In this exercise we look for the biaxial strain in the (010) plane at which PtMo (Pmma) has a density of 15.696 g/cm³, within 0.040 g/cm³. The calculations are done with r2SCAN in the unnamed code. Only the settings 0, +0.75, +1.5 and +2.25 % are open to calculation, so the search proceeds over this list alone.

A first calculation at 0 % yields 15.976 g/cm³. So far the value is too high. Since stretching a crystal usually lowers its density, the next setting should lie on the side that corrects this, and we therefore try +0.75 %, which gives 15.802 g/cm³. From a linear estimate through the last two runs, the target should lie near +1.21 %. The closest setting on offer is +1.5 %, which gives 15.625 g/cm³. The search therefore ends without a setting that satisfies the tolerance. Between the neighbouring settings +0.75 % and +1.5 % the result passes through the target of 15.696 g/cm³, but neither run lands close enough to it. The best we can offer is +1.5 %, with 15.625 g/cm³. Interpolating linearly between the two results, we would expect to reach the target at about +1.20 %.

The runs discussed so far are gathered here, listed in the order in which they were performed.

\begin{tabular}{lr}
\hline
strain (\%) & density (g/cm³) \\
\hline
0 & 15.976 \\
0.75 & 15.802 \\
1.5 & 15.625 \\
\hline
\end{tabular}